**Screening crystals of space group I4_1/amd that contain nitrogen by effective electron mass**

12 crystals of space group I4_1/amd that contain nitrogen are candidates. Target effective electron mass: 0.358 mₑ, within 0.010 mₑ. Each is calculated in turn with PBEsol in VASP 6.6.1. From earlier calculations, the candidates have the following minimum direct gaps.

| candidate | minimum direct gap (eV) |
|---|---|
| YGaN2 | 1.5 |
| YInN2 | 1.4 |
| BaLi4N2 | 1.0 |
| LuInN2 | 1.1 |
| YAlN2 | 1.0 |
| SrLi4N2 | 1.2 |
| Li3GaN2 | 1.7 |
| ScAlN2 | 0.9 |
| CaLi4N2 | 1.6 |
| HfZnN2 | 1.7 |
| Li3AlN2 | 0.5 |
| ScNO4 | 3.4 |

The choice is guided by earlier results for crystals of space group I4_1/amd that contain nitrogen: where the minimum direct gap is larger, the effective electron mass is mostly larger.

Start with CaLi4N2. Its effective electron mass is 0.303 mₑ. The value lies below the target, and a candidate with a larger minimum direct gap is taken: Li3GaN2 (1.7 eV), which gives 0.365 mₑ. This crystal meets the target of 0.358 mₑ within tolerance. Search ends.